Using SevenNet-0 in SevenNet, we look for the biaxial strain in the (110) plane that brings the in-plane stress of Ba2ZrSnO6 (P4/mmm) to -7.8 GPa, within 0.7 GPa. Any answer must be taken from the settings that can actually be run, which are -2.4, -1.2, +1.2 and +2.4 %.

At +1.2 %, the first value obtained is 3.3 GPa. As more stretching needs more tensile stress, and the result so far is too high, -2.4 % is tried next. It yields -7.9 GPa. This meets the target of -7.8 GPa within the tolerance, so no further runs are needed. An interpolation between the runs puts exactly -7.8 GPa at roughly -2.37 %.